Among 13 crystals that contain gallium, a crystal with a maximum zone-centre phonon frequency without LO shift of 159 cm⁻¹ is sought, with a tolerance of 20 cm⁻¹. Each candidate is calculated in turn, using PET-OMAD-S in UPET 0.3.1. The mean atomic mass of each candidate is already known and listed below.

| candidate | mean atomic mass (u) |
|---|---|
| Ga2In3As2N3 (Imm2) | 68 |
| Ga4In3Sb7 (R3m) | 105 |
| GaCu6Ge (Pmm2) | 65 |
| Al2Ga3InN6 (P-4m2) | 38 |
| LiGaAs (P6_3/mmc) | 51 |
| Ga3In3Sb5As (Cm) | 103 |
| GaAuBi2 (P4/mmm) | 171 |
| Ga2AuBi3 (P6/mmm) | 161 |
| Ti2GaCu (P4/mmm) | 57 |
| GaIn3AsN3 (P3m1) | 66 |
| LuGa3 (Cu3Au type) | 96 |
| Al3Ga3Sb5N (P3m1) | 76 |
| GaAlSb2 (C2/m) | 85 |

For crystals that contain gallium, earlier results link mean atomic mass and maximum zone-centre phonon frequency without LO shift. Those with a higher mean atomic mass mostly have a lower maximum zone-centre phonon frequency without LO shift. This relation guides the choice.

The first candidate, Ti2GaCu, gives 250 cm⁻¹. The result is above the target. The next candidate, Al3Ga3Sb5N, has a higher mean atomic mass of 76 u and gives 703 cm⁻¹. Contrary to expectation, Al3Ga3Sb5N lies further from the target. This shows that the mean atomic mass alone does not decide the outcome. Since the result lies above the target, a crystal with a higher mean atomic mass is taken next: GaAuBi2, at 171 u, which gives 115 cm⁻¹. A straight line through the last two points indicates a mean atomic mass of about 164 u, and Ga2AuBi3, whose mean atomic mass of 161 u is the nearest among the rest, returns 146 cm⁻¹. With this result, the target of 159 cm⁻¹ is met within the tolerance. The crystal sought has thus been found.